I looked for the biaxial strain in the (001) plane at which SrCaTa2O6 (Imm2) has a mean nearest-neighbour distance of 2.0950 Å, allowing 0.0010 Å either way, using r2SCAN in VASP 6.6.1. Please keep in mind that the runs are restricted to -3.6, -2.4, -1.2 and 0 %.

The calculation at 0 %, the first of the series, gave 2.1198 Å. It is known that stretching a crystal usually moves its atoms apart. As the value was too high, the next run used -1.2 %, and the result was 2.1113 Å. A linear estimate from the last two runs places the target at about -3.5 %. I ran the nearest available setting, -3.6 %, and obtained 2.0945 Å. With this result the target is met within the tolerance, after three runs.